At which pressure does the effective electron mass of BN (P6_3/mmc) reach 0.51 mₑ, within 0.01 mₑ? This is determined here through LDA calculations in CP2K 2026.2. Results can be obtained at 0, 1.5, 3 and 4.5 GPa. Intermediate or additional settings are not available.

The first run, at 3 GPa, gives 0.41 mₑ. The first value lies below the target. To determine which way to proceed, a second calculation is made at 4.5 GPa, giving 0.38 mₑ. The last step went the wrong way, so 0 GPa, on the other side, is tried next. It gives 0.51 mₑ. With this result inside the tolerance, the search stops.